This search looked for a minimum direct gap of 1.992 eV, within 0.070 eV, among 10 crystals that contain tellurium. The minimum direct gap was computed candidate by candidate with LDA in FLEUR MaX-R8.1. Structure relaxation had been done earlier with PBEsol.

The candidates and their known mean atomic masses are listed below.

```
candidate  structure  mean atomic mass (u)
Ba3Te2Se       P-6m2                   124
Rb2PtTe2        Immm                   124
Pb3TeSe2        Immm                   151
Na2Cd3Te4      P-43m                    99
MgBe3Te4       P-43m                    70
MgCd2Te3       I-4m2                   105
Pb5Te3Se2       C2/m                   158
Mg3HgTe3S       P3m1                    86
Cd3Te2Se        Imm2                   112
Y2TeO2        I4/mmm                    67
```

Earlier data on crystals that contain tellurium linked a higher mean atomic mass with a smaller minimum direct gap in most cases. This relation, limited to crystals that contain tellurium, directed the search. First, Mg3HgTe3S was calculated. Its minimum direct gap came out as 0.501 eV. Below target, so the search moved to a lower mean atomic mass: Y2TeO2 (67 u) gave 2.184 eV. The last two results, joined by a straight line, pointed to a mean atomic mass of about 69 u. Among the remaining crystals, MgBe3Te4 was closest at 70 u, giving 1.995 eV. This crystal met the target, so the search stopped here.